We ask at which share of Ni replaced by Pt the mean nearest-neighbour distance of AlNi3 (Cu3Au type) reaches 2.491 Å, within 0.010 Å, and answer with r2SCAN calculations in the unnamed code. We restrict the search to 0, 16.7, 50, 83.3 and 100 %, since these are the only settings at which a run is possible.

Our first setting is 100 %. It gives 2.750 Å. Our first choice is the setting at one end of the range, and the result is too high. Only one side is left to search. We continue with 50 %, which gives 2.605 Å. We fit a straight line to the last two runs and read off about 11 %. The run at 16.7 %, nearest to that, gives 2.534 Å. We are moving toward the target, but too slowly. A run further on, at 0 %, gives 2.493 Å. The result matches 2.491 Å within the tolerance, which ends the search.